How to pick, from crystals of space group P3m1, a crystal with a chosen density

Here we search 8 crystals of space group P3m1 for one with a density of 5.4 g/cm³, with a tolerance of 0.4 g/cm³. Each step is a PBEsol calculation in VASP for a single candidate. Before starting, it helps to list what we already know: the mean atomic mass of every candidate.

| candidate | mean atomic mass (u) |
|---|---|
| Hf2TiPb3O9 | 78.0 |
| Co3Ir | 92.3 |
| Mg3SeS2 | 36.0 |
| CoCuPt | 105.9 |
| HfTaWC3 | 96.6 |
| MgZnPbS3 | 65.5 |
| YAlP2 | 44.5 |
| Zn8SeS7 | 51.7 |

Among crystals of space group P3m1, earlier results show that the density is mostly higher when the mean atomic mass is higher. This guides our choice of candidate.

Starting with Co3Ir, we get a density of 13.2 g/cm³.

To bring the value down toward the target, we try YAlP2, with a lower mean atomic mass of 44.5 u. The result is 2.9 g/cm³.

From a linear estimate through the last two points, the target lay near a mean atomic mass of 56.1 u. The nearest candidate left was Zn8SeS7, with 51.7 u. Its result was 4.4 g/cm³.

Since the value falls short, we look for a higher mean atomic mass. MgZnPbS3 has 65.5 u, and its result is 5.6 g/cm³.

This is within the tolerance of the target, so this crystal is the one we were looking for.